Which strain along [010] under uniaxial stress gives Mg2Al3GaO8 (Cm) a uniaxial stress of 3.51 GPa within 0.40 GPa? Runs with PBEsol in VASP answer this. Calculations can be run at -2.4, -1.2, +1.2 and +2.4 % and at no other settings.

Run 1 at −1.2 %: −1.92 GPa. The value so far is too low. Since more stretching needs more tensile stress, the next setting is +1.2 %, which gives 1.81 GPa. By a straight line through the last two runs, the target lies at about +2.3 %. Run at +2.4 %, the nearest available: 3.46 GPa. With 3.46 GPa at +2.4 %, the target of 3.51 GPa is met after three runs.